This study searches 11 crystals that contain scandium for a Young's modulus of 226 GPa within 8 GPa. Each candidate is evaluated in turn with PET-OMat-S as implemented in UPET. Previously computed values of the formation energy are collected for all candidates in the following table.

| candidate | structure | formation energy (eV/atom) |
|---|---|---|
| Sc2Te2Se | P-6m2 | -1.2024 |
| Y3Sc2AlN6 | P3m1 | -1.6438 |
| Sc2AlIn3N6 | P31m | -0.7593 |
| KLi6Sc | R-3m | 0.1848 |
| ScInN2 | P-6m2 | -0.8081 |
| ScAlGa2N4 | P-42m | -0.9632 |
| Sc2CN | R-3m | -1.0603 |
| ScAl6Ga3In2P12 | P1 | -0.5102 |
| YSc3Pt4Bi4 | P-43m | -0.9225 |
| Sc3Ga2N5 | Immm | -1.1720 |
| Sc4Au4GeSn3 | P-43m | -0.7453 |

In the case of crystals that contain scandium, earlier work shows that a higher formation energy is largely associated with a lower Young's modulus, and the search is steered accordingly.

For the first candidate, Sc2AlIn3N6, the calculated Young's modulus is 151 GPa. As this falls short of the target, a crystal with a lower formation energy is chosen next: Sc3Ga2N5, with -1.1720 eV/atom, which gives 240 GPa. The last two results, joined by a straight line, point to a formation energy of about -1.1071 eV/atom. Among the candidates left, Sc2CN is nearest, with -1.0603 eV/atom, and gives 206 GPa. On the basis of the results obtained and the rule guiding the search, the sought crystal is expected to have a formation energy between -1.1720 eV/atom and -1.0603 eV/atom. None of the remaining untested candidates falls within this interval, and the search therefore ends without a match after three runs. The closest result was obtained for Sc3Ga2N5, at 240 GPa.